In this example we want to find the biaxial strain in the (0001) plane at which the band gap of Al2O3 (R-3c) comes to 6.465 eV, within 0.020 eV. We answer this with calculations using LDA in SIESTA 5.4.2. The geometry of each crystal was taken from a previous relaxation, which used PBEsol as its method. Only -3, -2, -1 and 0 % are available as settings for the runs, and any answer must be chosen from among them.

To get started, we calculate at 0 % and obtain 6.121 eV. Since the first run sat at the edge of the available settings and its value was too low, all remaining candidates lie on one side. Of these, −1 % comes next, and it gives 6.306 eV.

The last two runs define a straight line that crosses the target at around −1.9 %. At −2 %, the closest setting to that, the result is 6.471 eV. That result is close enough to the target, 6.465 eV, and the search ends after three runs.